## Searching among crystals that contain bismuth for a wanted band gap

Which of 9 crystals that contain bismuth has a band gap of 2.637 eV, within 0.100 eV? To find out, the band gap is calculated for one candidate at a time with revPBE in GPAW. The structures used here were not relaxed with the same method but had been relaxed beforehand with PBE.

Below, the candidates are listed together with their mean atomic mass, which is already known.

```
candidate   structure  mean atomic mass (u)
K4AgAuBi2        C2/m                   110
K4AgAuBiSb         Cm                    99
KTl2Bi        Heusler                   164
Ba2TaBiO6       Fm-3m                    76
Ba2TaBiS6       Fm-3m                    86
Ga4BiAs3        P-4m2                    89
Ba2TaBiSe6      Fm-3m                   114
Ge2Bi2Te5          Cm                   133
Ba2TaBiO6         R-3                    76
```

Since earlier results for crystals that contain bismuth show that a higher mean atomic mass mostly goes with a smaller band gap, the mean atomic mass of each candidate serves as a guide in choosing which one to try.

1. For the first candidate, Ba2TaBiSe6, the band gap is found to be 0.553 eV.
2. Since the value lies below the target, we turn to a crystal with a lower mean atomic mass, namely Ba2TaBiO6 (Fm-3m) with 76 u, and obtain 2.680 eV.

Because this result meets the target of 2.637 eV within the tolerance, this crystal is the one the search was after.